**Finding the strain along [0001] under uniaxial stress that gives TaGe2 (P6_222) a chosen mean nearest-neighbour distance**

My aim was to find the strain along [0001] under uniaxial stress for which the mean nearest-neighbour distance of TaGe2 (P6_222) comes to 2.673 Å with an accuracy of 0.001 Å. I did this with PBEsol in GPAW. The settings available to me were -0.5, 0, +0.5 and +1 %, and no others.

The first calculation was at -0.5 %, and the result was 2.646 Å. The value so far was too low. Since stretching a crystal usually moves its atoms apart, I moved to 0 %, which gave 2.655 Å. The straight line through the two most recent points meets the target at about +1.00 %, so I chose +1 % as the nearest possible setting. This gave 2.673 Å. That is close enough to the target of 2.673 Å, and the search ended after three runs.